Searching crystals that contain calcium for a target Debye temperature

Which of 11 crystals that contain calcium has a Debye temperature of 288 K, within 10 K? We answer this by calculating one candidate at a time with SevenNet-l3i5 in SevenNet.

The table below lists the mean atomic mass of each candidate, which is already known.

| candidate | structure | mean atomic mass (u) |
|---|---|---|
| Ca3PbO | Pm-3m | 68.7 |
| SrCaHf2O6 | Amm2 | 58.1 |
| Ca2ZnCdSe4 | P4/mmm | 71.7 |
| CaSn2Pb | P4/mmm | 121.2 |
| CaSc2SnO6 | R-3 | 34.5 |
| CaHf2SnO6 | Amm2 | 61.2 |
| SrCa2F6 | P-3m1 | 31.3 |
| Na2Ca6BiSbO12 | R-3 | 36.8 |
| Ca2ZnCdS4 | P4/mmm | 48.3 |
| CaZrAu2Sn2 | R3m | 127.1 |
| Ca2ZnCdO4 | P4/mmm | 40.2 |

To guide the choice, we rely on a trend seen in earlier results for crystals that contain calcium: where the mean atomic mass is higher, the Debye temperature is mostly lower. We start with Ca2ZnCdO4 and obtain a Debye temperature of 490 K. The value exceeds the target. A candidate with a higher mean atomic mass is Ca2ZnCdSe4 (71.7 u), and its result is 267 K. Linear estimate from the last two points: a mean atomic mass of about 68.7 u. The closest remaining candidate is Ca3PbO, at 68.7 u, and it yields 302 K. After three runs, the search comes to an end without finding the crystal. With a target of 288 K, the results and the guiding rule narrow the mean atomic mass to the range from 68.7 u to 71.7 u. None of the candidates not yet computed lies inside it. The result closest to the target was that of Ca3PbO, at 302 K.